The search covers 10 crystals of two elements and looks for a mean nearest-neighbour distance of 2.764 Å ± 0.010 Å. Each candidate gets its own HSEsol calculation in VASP.

Already known for each candidate is the mean atomic mass, listed here:

```
candidate           mean atomic mass (u)
CdSe (rock salt)                   95.69
PdTe (zinc blende)                117.01
Al3W (I4/mmm)                      66.20
PdTe (NiAs type)                  117.01
Au3Sn (Fm-3m)                     177.41
NbPt (CsCl type)                  143.99
PdTe (rock salt)                  117.01
InN (zinc blende)                  64.41
AlTe (rock salt)                   77.29
TaAl3 (I4/mmm)                     65.47
```

For crystals of two elements, earlier results link a higher mean atomic mass to a larger mean nearest-neighbour distance in most cases. The search uses this to pick candidates. We start with InN. Its mean nearest-neighbour distance comes out as 2.142 Å. The result stays under the target. The next candidate, NbPt, has a higher mean atomic mass (143.99 u) and gives 2.771 Å. With 2.771 Å, NbPt lies close enough to 2.764 Å. The search ends after two runs.